Locating the strain along [010] under uniaxial stress that yields a desired effective hole mass for WSeS (Cm)

Using SIESTA with vdW-DF-cx, we search for the strain along [010] under uniaxial stress that brings the effective hole mass of WSeS (Cm) to 0.794 mₑ within 0.005 mₑ. Calculations are available only at -1.5, 0, +1.5 and +3 %.

The search begins at 0 %, with a result of 0.770 mₑ.

The value is too low. To learn which way to move, a second run at +3 % is made, giving 0.697 mₑ.

A straight line through the last two runs reaches the target at about -1.0 %. The nearest available setting, -1.5 %, gives 0.793 mₑ.

The search is complete after three runs, since this value matches the target within the tolerance.